Calculations with revPBE in SIESTA 5.4.2 were run on 8 crystals that contain silver, one at a time, to find one whose minimum direct gap reached 2.12 eV within 0.08 eV. Structures used here came from an earlier relaxation with PBEsol. The table gives the known mean atomic mass of every candidate.

| candidate | structure | mean atomic mass (u) |
|---|---|---|
| Y3AgTeSeS3 | P-6 | 75.26 |
| CuAgB2H8 | P3m1 | 16.76 |
| Sc2AgAuO4 | P-6m2 | 57.34 |
| K2AgBiI6 | Fm-3m | 115.64 |
| NaAgB2H8 | P3m1 | 13.38 |
| NbAgS3 | R3c | 59.39 |
| Y2AgAuO4 | P-6m2 | 68.33 |
| KAgB2H8 | P3m1 | 14.72 |

Earlier results for crystals that contain silver showed that those with a higher mean atomic mass mostly had a smaller minimum direct gap. This guided the choice of candidates. First candidate: CuAgB2H8. Its minimum direct gap came out as 2.91 eV. The last result was above the target. Next was Sc2AgAuO4, chosen for its higher mean atomic mass of 57.34 u, and it gave 2.17 eV. The value fell within the tolerance, so the search ended with this crystal.